At which shear strain between [010] and [100] does the band gap of CsRbPdIBr5 (Imm2) come to 1.015 eV, within 0.007 eV? This is answered by HSE06@PBE calculations carried out in GPAW. Relaxation of the crystal structures had been carried out with r2SCAN in advance. Only 0, +1.5, +3 and +4.5 % are supported as settings for new runs.

A first run is made at 0 %, giving 1.090 eV. With the end of the range already tried and found too high, the remaining settings all lay on one side. Of these, +1.5 % was chosen next. It gave 1.064 eV.

From a straight line through the last two results, the target is expected at about +4.3 %. The run at +4.5 %, the nearest possible, gives 0.991 eV. The linear estimate based on the last two runs is +3.5 %. Taking the nearest available setting, +3 %, yields 1.028 eV. The target of 1.015 eV is bracketed by the adjacent settings +3 % and +4.5 %, neither of which is close enough. The best available result is therefore 1.028 eV, from +3 %. A straight line between the two results reaches 1.015 eV at approximately +3.5 %.